We wish to determine the strain along [0001] under uniaxial stress that brings the volume per atom of Sb (R-3m) to 31.956 Å³, to within 0.020 Å³. The calculations are made in CP2K 2026.2 with PBE. Only the settings -0.75, 0, +0.75 and +1.5 % are available for the calculations.

We begin at 0 % and obtain 32.105 Å³.

The value so far is too high. We know that stretching a crystal usually gives it more volume, so the next setting to try is −0.75 %. It gives 31.952 Å³.

The result meets the target of 31.956 Å³ within the tolerance, and no further runs are needed.